The goal is to find the biaxial strain in the (001) plane at which the minimum direct gap of Ta2O5 (C2/c) comes to 3.696 eV, give or take 0.020 eV. The tool for this is r2SCAN, run in VASP. The calculations could be run only at -1.2, 0, +1.2 and +2.4 %.

The search begins at −1.2 %, which gives 3.895 eV.
Starting at one end of the range gave a value above the target. The search can now only go in one direction. It continues with 0 %. The result there is 3.793 eV.
Following a straight line through the last two points leads to about +1.1 %. The nearest setting on offer is +1.2 %, and it yields 3.685 eV.
The value falls within the tolerance. With three runs, the search is complete.